## Finding the pressure that gives LaAlO3 (cubic perovskite) a wanted band gap

For LaAlO3 (cubic perovskite), the band gap is to be brought to 3.529 eV, within 0.004 eV, by choosing the pressure. Calculations with LDA in GPAW at different settings settle the question. Here the available settings are 0, 3, 6, 9 and 12 GPa, and results exist for no others.

Starting at 0 GPa, the result is 3.485 eV.

We started at one end of the available settings, and the value there is too low. Only the settings on the opposite side can help, so the next run uses 6 GPa and yields 3.531 eV. Since this lies within the tolerance of the target value, we stop here, having made two runs in total.